Finding a chosen work function among films that contain titanium

Goal: among 13 films that contain titanium, find one with a work function of 4.3 eV (tolerance 0.1 eV). Each candidate is calculated separately in Quantum ESPRESSO 7.5 at the LDA level.

Each candidate already has a calculated mean nearest-neighbour distance. These are:

```
candidate,crystal structure,film,mean nearest-neighbour distance (Å)
TiWCN(11-20),P3m1,8.6 Å,2.0599
TiAl2(001),I4_1/amd,17.9 Å,2.6845
HfTi5N6(100),C2/m,13.5 Å,2.0490
Ti4CuSi3(001),–,"10 Å, Cu at the surface",2.4193
ZrTi4N5(110),I4/mmm,4.3 Å,2.0441
TiVSi4(010),Amm2,5.1 Å,2.4433
TiMo(010),Cmme,6.8 Å,2.5724
TiNiGe(100),Pnma,6.1 Å,2.3235
TiMnCo2(110),Heusler,8.0 Å,2.3808
ZrTiSi4(010),Pmmn,7.2 Å,2.4654
TiVCo2Si2(010),P2_1/m,7.2 Å,2.2735
ZrTiN(100),Pmn2_1,7.8 Å,2.0359
Ti3Mo2Si5(010),–,"10 Å, Mo at the surface",2.6008
```

For films that contain titanium, earlier results link a larger mean nearest-neighbour distance with a larger work function in most cases. Candidates are picked with this in mind.

Run 1 is TiVCo2Si2(010). Result: 4.8 eV. To bring the value down, TiWCN(11-20) is chosen (mean nearest-neighbour distance 2.0599 Å, smaller). Result: 4.5 eV. The result is above target. Next comes ZrTiN(100), whose mean nearest-neighbour distance is smaller at 2.0359 Å, and it gives 3.3 eV. The result is below target. Next comes HfTi5N6(100), whose mean nearest-neighbour distance is larger at 2.0490 Å, and it gives 3.6 eV. Closest so far: TiWCN(11-20), at 4.5 eV. The search rule and the results point to a mean nearest-neighbour distance from 2.0490 Å to 2.0599 Å for the wanted crystal, and no untried candidate has one in that range. Search closed after four runs with no crystal found.